## Finding the biaxial strain in the (100) plane that gives Co5Pd3 (Pm) a chosen strain normal to the plane

We want the strain normal to the plane of Co5Pd3 (Pm) to come to -1.04 %, within 0.10 %, and ask which biaxial strain in the (100) plane achieves this. The answer comes from SevenNet-l3i5 calculations in SevenNet 0.13.0. The choice is restricted to -1, -0.5, +0.5 and +1 %, since these are the only settings at which a run can be made.

The first run, at -0.5 %, gives 0.60 %. So far the value is too high. Physics gives a clear hint here: a crystal that is stretched in a plane usually gets thinner across it. Following that hint, we move to +1 % and obtain -1.10 %. This result lies within the tolerance, which completes the search.